## Young's modulus of AlAs (zinc blende) as a function of share of As replaced by P

The question addressed here is at which share of As replaced by P the Young's modulus of AlAs (zinc blende) comes to 111.7 GPa, allowing a deviation of 0.8 GPa. Calculations with PBEsol, run in GPAW, are used to answer it. Because runs are possible only at 0, 25, 50, 75 and 100 %, any setting outside this list lies beyond what the data set can address.

A first calculation at 25 % returns 103.7 GPa. Being too low, this first value calls for a second run to find the direction. At 50 % the result is 107.7 GPa. A straight line through the last two runs reaches the target at about 75 %. The nearest available setting is 75 %, and the run there gives 111.9 GPa. That result lies close enough to the target of 111.7 GPa, and no further runs were needed.